One candidate at a time, revPBE calculations in GPAW give the band gap of 9 crystals of space group P-4m2, until one reaches 1.14 eV within 0.07 eV. Earlier calculations give the volume per atom of each candidate, listed below.

```
candidate  volume per atom (Å³)
Ge6SnPb5                  33.51
Si3Pb                     25.33
SiSnC2                    13.35
Si5Ge6Sn                  23.62
InBAs2                    21.19
TiGeO4                    10.69
Si3Ge                     21.57
SiGe2Sn                   26.19
ZrSnO4                    11.97
```

The choice of candidate follows a trend from earlier results for crystals of space group P-4m2: where the volume per atom is larger, the band gap is mostly smaller. The search starts with Si3Ge, which gives 0.45 eV. Too low. The next candidate, SiSnC2, has a smaller volume per atom of 13.35 Å³ and gives 1.16 eV. This crystal is the one that was looked for, and the search ends after two runs.